Which of 14 films that contain nickel has a maximum atomic spin moment of 3.002 μB, within 0.100 μB? The maximum atomic spin moment is calculated with PBEsol in Quantum ESPRESSO for one candidate at a time. All structures had first been relaxed with PBE.

The table below summarises the density of states near the Fermi level of the candidates, known from earlier calculations.

| candidate | crystal structure | film | DOS within 0.2 eV of the Fermi level (states/eV per atom) |
|---|---|---|---|
| Mn2Fe2Ni(001) | – | 7 Å, Mn at the surface | 2.02 |
| Fe2NiRu2(001) | – | 7 Å, Ru at the surface | 1.66 |
| MnNi2(110) | – | 8 Å, Ni at the surface | 1.14 |
| Fe2Ni2W(0001) | – | 8 Å, W at the surface | 1.18 |
| NiPdPt2(110) | Pmmm | 8.9 Å | 1.74 |
| Fe4Ni(001) | – | 7 Å, Fe at the surface | 1.34 |
| FeNi3(111) | Cu3Au type | 8.2 Å | 0.86 |
| Ni2Cu3Pt(111) | – | 13 Å, Pt at the surface | 0.99 |
| FeNi(101) | – | 10 Å, Fe at the surface | 0.91 |
| MnNi(110) | P4/mmm | 12.5 Å | 0.58 |
| NiPt(110) | – | 8 Å, Pt at the surface | 1.66 |
| Fe3Ni5Ru2(101) | – | 10 Å, Ru at the surface | 1.09 |
| Ni2Pd(111) | – | 12 Å, Pd at the surface | 1.52 |
| LiMnNi(110) | – | 8 Å, Li at the surface | 0.71 |

The choice is guided by earlier results for films that contain nickel: in these, a higher density of states near the Fermi level mostly comes with a smaller maximum atomic spin moment. For MnNi(110), the first candidate, the result is 3.603 μB. Since the result is too high, the next candidate has a higher density of states near the Fermi level. This is FeNi3(111), at 0.86 states/eV per atom, and it gives 2.966 μB. The crystal thus meets the target within the tolerance, and the search ended.